Task: find which of 12 crystals that contain carbon has a band gap of 5.867 eV, within 0.200 eV. The band gap is calculated for one candidate at a time with r2SCAN+D3(BJ) in VASP.

The following mean nearest-neighbour distances come from earlier calculations on the candidates.

\begin{tabular}{lrr}
\hline
candidate & structure & mean nearest-neighbour distance (Å) \\
\hline
CdH6C2 & P2\_1/c & 1.209 \\
CO2 & Pbcn & 1.167 \\
Si2GeC & P3m1 & 2.031 \\
Te2C & Pa-3 & 1.905 \\
Si5C3 & P-43m & 1.982 \\
H2C6S2I2O & P-1 & 1.427 \\
CdCN2 & R-3m & 1.514 \\
LiH3CO3 & Pna2\_1 & 1.199 \\
SiC & zinc blende & 1.880 \\
LiC12 & P6/mmm & 1.495 \\
Se2C & Pbcn & 1.694 \\
Si3SnC4 & Pmm2 & 1.910 \\
\hline
\end{tabular}

Among crystals that contain carbon, earlier results show that a larger mean nearest-neighbour distance mostly goes with a smaller band gap. This guides the choice of candidates. Starting with CO2, the result is 7.252 eV. The result lies above the target, so the search moves to a larger mean nearest-neighbour distance. H2C6S2I2O, at 1.427 Å, gives 0.000 eV. The linear estimate from the last two results is a mean nearest-neighbour distance of about 1.217 Å. The closest candidate left is CdH6C2, at 1.209 Å, which gives 4.095 eV. Too low. A candidate with a smaller mean nearest-neighbour distance is next, LiH3CO3 (1.199 Å), which gives 5.769 eV. With this crystal the target 5.867 eV is met, and the search ends after four runs.